The aim is to find the pressure at which the band gap of SrHfSnPbO6 (Pmmm) reaches 3.819 eV, within 0.010 eV. Calculations with SCAN in VASP answer this. Each crystal structure had first been relaxed using PBE. The search is restricted to 0, 3, 6, 9 and 12 GPa, since runs are possible at these settings alone.

At 12 GPa, the result is 3.866 eV. The first run was made at an extreme setting. Its result was too high. This left only the settings on one side as candidates. The next choice was 6 GPa, which gave 3.814 eV.

This value is within the tolerance. The search ends after two runs. The setting for exactly 3.819 eV, interpolated between the runs, is about 6.58 GPa.